## Finding a crystal with the wanted effective hole mass among crystals of space group C2

Goal: find which of 16 crystals of space group C2 comes to an effective hole mass of 1.92 mₑ, within 0.10 mₑ. I ran PBE in GPAW, one candidate after another. The crystal structures were relaxed with PBEsol before these calculations. The band gap of each candidate is already known from earlier calculations, and I list it in the table below.

| candidate | band gap (eV) |
|---|---|
| Al3In2As5 | 1.03 |
| NaLi2AgH8N4 | 2.33 |
| Al3InCd2Se8 | 1.75 |
| Be2Cd2Te3Se | 1.66 |
| Al2Ga4SbAs4P | 0.69 |
| Al6SbAs2P3 | 0.98 |
| Ga3In5S8 | 0.38 |
| Si3Ge5Sn2 | 0.54 |
| Ge3CO8 | 3.45 |
| CdHgSnSe2S2 | 0.88 |
| ScInCu2W4O16 | 0.82 |
| LuSc5Ta2O14 | 3.44 |
| AlGa2SbAs2 | 0.60 |
| Si3CO8 | 5.96 |
| LiAl4Ag3O8 | 1.34 |
| Al2Ga2CdHgTe8 | 1.29 |

The choice follows a trend seen earlier among crystals of space group C2, where a larger band gap mostly goes with a larger effective hole mass.

First candidate: Al2Ga4SbAs4P, with 0.14 mₑ. That is too low, so next is a crystal with a larger band gap: NaLi2AgH8N4, with 2.33 eV. It gives 1.87 mₑ. This crystal is the match, and the search is finished after two runs.